### A crystal with a chosen formation energy from among crystals that contain niobium

This section follows a search among 12 crystals that contain niobium for a formation energy of -1.172 eV/atom, within 0.050 eV/atom, in which the candidates are calculated one at a time with PBE in Quantum ESPRESSO.

The volume per atom of each candidate is already known from earlier calculations and is listed in the following table.

| candidate | structure | volume per atom (Å³) |
|---|---|---|
| HfNbAlC | P-3m1 | 15.67 |
| NbZn2 | cubic Laves | 15.14 |
| NbCo2Ir | P4/mmm | 13.09 |
| LuNbO4 | Cmmm | 12.77 |
| Ta2Nb2MoC5 | R-3m | 11.05 |
| TiNbB2 | Amm2 | 11.05 |
| TaNbCo2 | P4/mmm | 14.58 |
| TaNbW2 | C2/m | 17.00 |
| Nb3AlCN3 | Pmm2 | 10.48 |
| TaNb5W6 | Cm | 16.97 |
| TaNbN2 | P31m | 11.54 |
| TaNbN | P4/nmm | 13.22 |

Previous calculations on crystals that contain niobium indicate that the formation energy is mostly higher where the volume per atom is larger. This relation, limited to crystals that contain niobium, is used to choose the next candidate.

A first calculation, for TaNbW2, gives -0.058 eV/atom.

Being too high, this points towards a smaller volume per atom. The candidate TaNbCo2, with a volume per atom of 14.58 Å³, gives -0.054 eV/atom.

The result for TaNbCo2 has moved away from the target, against the rule of thumb, so the volume per atom cannot be all that counts. The search nevertheless goes on. Since the result exceeds the target, we turn to a smaller volume per atom and take TaNbN2, with 11.54 Å³, which gives -1.183 eV/atom.

That agrees with -1.172 eV/atom within the tolerance, so this crystal is the one we were looking for.